Target: a maximum zone-centre phonon frequency without LO shift of 617.2 cm⁻¹, within 30.0 cm⁻¹. Candidates: 13 crystals of space group P4/mmm. Each is calculated in turn with MACE-MPA-0 in MACE 0.3.16.

Known values of the mean nearest-neighbour distance from earlier calculations are listed for all candidates.

| candidate | mean nearest-neighbour distance (Å) |
|---|---|
| FeCo2Ni | 2.505 |
| V6Zn2SeC | 2.204 |
| Ca2CuAsO4 | 2.140 |
| HfNbSn2O6 | 2.220 |
| Ca2TiSnO6 | 2.115 |
| Cs2AgSbI6 | 3.233 |
| La2Ti2SeO5 | 2.208 |
| Sr2TiMnO6 | 2.102 |
| TiAl2Cu | 2.718 |
| SbBrO2 | 2.149 |
| Y3Zn2Au | 3.098 |
| TiTaRu2 | 2.681 |
| CaCuSe2 | 2.619 |

For crystals of space group P4/mmm, earlier results link the mean nearest-neighbour distance to the maximum zone-centre phonon frequency without LO shift. A larger mean nearest-neighbour distance mostly means a lower maximum zone-centre phonon frequency without LO shift. Candidates are chosen accordingly.

1. CaCuSe2 is calculated first. It gives 212.3 cm⁻¹.
2. The value lies below the target. So the next candidate should have a smaller mean nearest-neighbour distance. Sr2TiMnO6 is chosen, at 2.102 Å. Its result is 659.1 cm⁻¹.
3. A straight line through the last two results puts the target at a mean nearest-neighbour distance of about 2.150 Å. Among those left, SbBrO2 comes nearest, at 2.149 Å. It gives 739.1 cm⁻¹.
4. SbBrO2 did not bring the result closer. The mean nearest-neighbour distance is only a rough guide. Since the value is too high, HfNbSn2O6 follows. Its mean nearest-neighbour distance of 2.220 Å is larger. The calculation gives 626.8 cm⁻¹.

The condition is fulfilled by this crystal. No further candidates are examined.